The aim is to find the pressure that brings the lattice parameter b of HfAg2MoF12 (Cmmm) to 6.90 Å, within 0.01 Å. Each run is a rev-vdW-DF2 calculation in CP2K. For reference, the available settings are 0, 1.5, 3 and 6 GPa, and no others.

The search starts at 6 GPa, with a result of 6.76 Å.

A value that is too low calls for a change of setting, and pressure usually shortens the lattice parameters. The next choice is 3 GPa, with a result of 6.90 Å.

This falls within the tolerance, so the search is complete.